The question addressed here is which of 8 crystals of space group P4/nmm has a maximum zone-centre phonon frequency without LO shift of 205 cm⁻¹, within 20 cm⁻¹. The maximum zone-centre phonon frequency without LO shift is calculated with LDA in SIESTA 5.4.2 for one candidate at a time. The table below gives the bulk modulus of the candidates, taken from earlier calculations.

| candidate | bulk modulus (GPa) |
|---|---|
| PbO | 33.18 |
| NaLiSe | 32.13 |
| WO3 | 213.26 |
| KNaSe | 24.19 |
| NaCuS | 67.70 |
| LiInO2 | 118.16 |
| CsLiSe | 25.07 |
| NaCuSe | 54.41 |

The choice of candidates is guided by earlier results for crystals of space group P4/nmm, in which the maximum zone-centre phonon frequency without LO shift is mostly higher where the bulk modulus is higher.

Starting with LiInO2, the calculation gives a maximum zone-centre phonon frequency without LO shift of 724 cm⁻¹. With the value too high, the next choice is KNaSe, which has a lower bulk modulus of 24.19 GPa and gives 201 cm⁻¹. This crystal is therefore the one that was sought, and the search ends here.